### The strain along [001] under uniaxial stress required for a target minimum direct gap of AlGaIn2As4 (P-42m)

Calculations with r2SCAN in VASP 6.6.1 are used to find the strain along [001] under uniaxial stress that brings the minimum direct gap of AlGaIn2As4 (P-42m) to 0.66 eV, within 0.01 eV. Calculations are available only at the following settings: -0.8, 0, +0.8 and +1.6 %.

Starting at 0 %, the value comes out as 0.74 eV.

The value is too high. With only one run the direction is unknown, so a second run follows at +1.6 %, giving 0.66 eV. This is within the tolerance, which ends the search after two runs.